## Searching among crystals of three elements for a target minimum direct gap

The aim is to find which of 14 crystals of three elements has a minimum direct gap of 2.849 eV, within 0.200 eV. The minimum direct gap is calculated for one candidate at a time with r2SCAN in the unnamed code.

The volume per atom of each candidate is known from earlier calculations and is listed in the table below.

```
candidate             volume per atom (Å³)
Ga3AlN4 (Pm)                          11.1
MgPbS2 (I4/mcm)                       21.9
Rb2PbO2 (P2_12_12_1)                  25.0
ZnCd5Se6 (P3m1)                       27.8
Zn5Se2S3 (I-4m2)                      20.8
Y2Ti2O7 (Fd-3m)                       11.7
HgSO4 (F-43m)                         25.0
Ca3SiSe (Imma)                        30.9
Cd3Te2Se (Imm2)                       33.0
Zr3GeO8 (P4/mmm)                      10.6
Y4S3O3 (P2/m)                         18.7
SrCd2Sb2 (P-3m1)                      30.8
LiScO2 (P4_12_12)                     12.9
Al2SiO5 (Cmcm)                         9.2
```

The next candidate was chosen using a trend from earlier results for crystals of three elements: a larger volume per atom mostly goes with a smaller minimum direct gap.

1. Al2SiO5 is calculated first, with a result of 6.585 eV.
2. Since the value is too high, the next candidate is Rb2PbO2, with a larger volume per atom of 25.0 Å³. Its result is 2.848 eV.

This crystal is therefore the one the search was looking for.